Finding the pressure that gives ZnHgTeS (P3m1) a chosen volume per atom

Using PBEsol in VASP, we look for the pressure at which ZnHgTeS (P3m1) has a volume per atom of 24.5 Å³, give or take 0.1 Å³. The workflow can run calculations only at 0, 1.5, 3, 4.5 and 6 GPa.

We start at 3 GPa and obtain 25.1 Å³. The next run uses 6 GPa. It was chosen because the value so far is too high and because pressure lowers the volume per atom. The result is 24.0 Å³. Fitting a straight line to the last two runs places the target at about 4.6 GPa. We take 4.5 GPa, the nearest available setting, which yields 24.5 Å³. This meets the target within the tolerance, and the search is complete after three runs.

The runs from this workflow are gathered in the table below, in the order of execution.

```
pressure (GPa),volume per atom (Å³)
3,25.1
6,24.0
4.5,24.5
```